Search for the biaxial strain in the (110) plane that sets the volume per atom of GaMoAs (I4mm)

We determine, with LDA calculations in CP2K 2026.2, the biaxial strain in the (110) plane that brings the volume per atom of GaMoAs (I4mm) to 15.00 Å³ within 0.04 Å³. The available settings are limited to -1.6, -0.8, 0, +0.8 and +1.6 %.

A first calculation at 0 % gives 14.63 Å³. Given that stretching a crystal usually gives it more volume and that the present value is too low, the next run uses +0.8 %. Its result is 14.82 Å³. From a linear estimate through the last two points, the target lies at about +1.56 %. The run at the nearest available setting, +1.6 %, gives 15.01 Å³. With this result inside the tolerance, the search is complete after three runs.